The aim was to find the biaxial strain in the (0001) plane that brings the volume per atom of Ti (hcp) to 17.944 Å³, within 0.020 Å³. I calculated it with PBE in CP2K. Only the settings 0, +0.8, +1.6 and +2.4 % are open to calculation here.

My first run was at +0.8 %, and the result is 17.599 Å³.

The current value is too low. From physics, stretching a crystal usually gives it more volume. The next setting is therefore +1.6 %, and there the value is 17.765 Å³.

Drawing a straight line through the last two points puts the target at about +2.46 %. At +2.4 %, the closest available setting, the result is 17.932 Å³.

That result lies close enough to the target of 17.944 Å³, and the search stops after three runs.